# Locating the shear strain between [100] and [010] at which IrSi (Pnma) reaches a target mean nearest-neighbour distance

We want to find the shear strain between [100] and [010] at which IrSi (Pnma) has a mean nearest-neighbour distance of 2.422 Å, give or take 0.002 Å. The runs use MACE-MPA-0 in MACE 0.3.16. The choice is limited to 0, +2.25, +4.5 and +6.75 %. Runs at other settings are not possible.

At +2.25 %, the first calculation gives 2.412 Å.

The value is below the target. With only one point we cannot tell the direction, so we try +6.75 % next and get 2.388 Å.

A straight line through the last two runs reaches the target at about +0.4 %. The nearest available setting is 0 %, which gives 2.423 Å.

With this result inside the tolerance, the search is complete. It took three runs in total.